For 10 tin-doped crystals, the substitution energy is calculated with r2SCAN in the unnamed plane-wave code, candidate by candidate, until one reaches 5.8 eV within 0.2 eV.

Values of the distance to the site's neighbours, known from earlier calculations, are available for every candidate:

| candidate | crystal structure | defect | mean distance to neighbours (Å) |
|---|---|---|---|
| Cs3Sb2Br9 | P-3m1 | Sn-doped, cell of 28 atoms | 2.780 |
| GeSe2 | I-42d | Sn-doped, cell of 48 atoms | 2.821 |
| Zn2AlCuTe4 | I-42m | Sn-doped, cell of 40 atoms | 2.912 |
| Ti2CN | P4/mmm | Sn-doped, cell of 32 atoms | 2.190 |
| Ta3NbC4 | Cmmm | Sn-doped, cell of 32 atoms | 2.254 |
| Al4SbAsP2 | Pm | Sn-doped, cell of 32 atoms | 2.603 |
| SiS2 | I-42d | Sn-doped, cell of 48 atoms | 2.403 |
| TiAlCu2 | Heusler | Sn-doped, cell of 32 atoms | 2.694 |
| BaPdSiGe2 | I4mm | Sn-doped, cell of 25 atoms | 2.721 |
| Zr3AlIn2 | P4/mmm | Sn-doped, cell of 24 atoms | 3.052 |

The choice of candidate follows a trend from earlier results for tin-doped crystals: where the distance to the site's neighbours is larger, the substitution energy is mostly lower.

The search starts with Sn-doped TiAlCu2, which gives 1.0 eV. The result is too low, so the next candidate has a smaller distance to the site's neighbours: Sn-doped Ti2CN, with 2.190 Å. It gives 6.4 eV. A straight line through the last two results puts the target at a distance to the site's neighbours of about 2.246 Å. Of the remaining candidates, Sn-doped Ta3NbC4 comes nearest, at 2.254 Å, and gives 5.8 eV. That is within the tolerance, which ends the search with this crystal.